**A search of crystals of two elements for a given maximum zone-centre phonon frequency without LO shift**

The question in this section is which of 12 crystals of two elements has a maximum zone-centre phonon frequency without LO shift of 459.0 cm⁻¹, to within 30.0 cm⁻¹. The maximum zone-centre phonon frequency without LO shift was calculated one candidate at a time with PBEsol+D3(BJ) in GPAW 26.7.0.

Earlier calculations give the mean nearest-neighbour distance for every candidate, as shown in the following table.

```
candidate     structure  mean nearest-neighbour distance (Å)
LiAl3        Cu3Au type                                2.796
CdSe           wurtzite                                2.603
BN             wurtzite                                1.554
SiC              P6_3mc                                1.877
SrO           rock salt                                2.543
InN            wurtzite                                2.140
LiCd              Fd-3m                                2.796
Al2Cu      antifluorite                                2.457
GaSe              P-6m2                                2.439
LiGa3        Cu3Au type                                2.790
MgO           rock salt                                2.090
AlP         zinc blende                                2.353
```

Previous results indicate that, for crystals of two elements, those with a larger mean nearest-neighbour distance tend to have a lower maximum zone-centre phonon frequency without LO shift. I used this to select the candidates. The first candidate is SiC, and its maximum zone-centre phonon frequency without LO shift comes out as 924.9 cm⁻¹. The value is above the target, so the next candidate has a larger mean nearest-neighbour distance. This is SrO (2.543 Å), which gives 225.6 cm⁻¹. Based on a straight line through the last two results, the mean nearest-neighbour distance needed is about 2.321 Å. The closest remaining candidate is AlP (2.353 Å), giving 447.1 cm⁻¹. This is close enough to 459.0 cm⁻¹ to meet the tolerance, so this crystal is the one that was wanted.